Finding the share of Na replaced by K that gives NaH (rock salt) a chosen Young's modulus

We seek the share of Na replaced by K at which NaH (rock salt) has a Young's modulus of 30.29 GPa, within 1.00 GPa. The calculations use PBEsol in GPAW. The available settings are 0, 25, 50, 75 and 100 %. No others can be used.

We start at 25 %. The result is 39.30 GPa.

The result exceeds the target. We need a second point to see the trend. At 0 %, the value is 48.46 GPa.

A linear estimate puts the target at about 50 %. The closest setting we can use is 50 %. This yields 33.97 GPa.

The last step went the right way but not far enough. So the next run is at 75 %, further on. It gives 30.31 GPa.

The target of 30.29 GPa is met within the tolerance. The search stops here.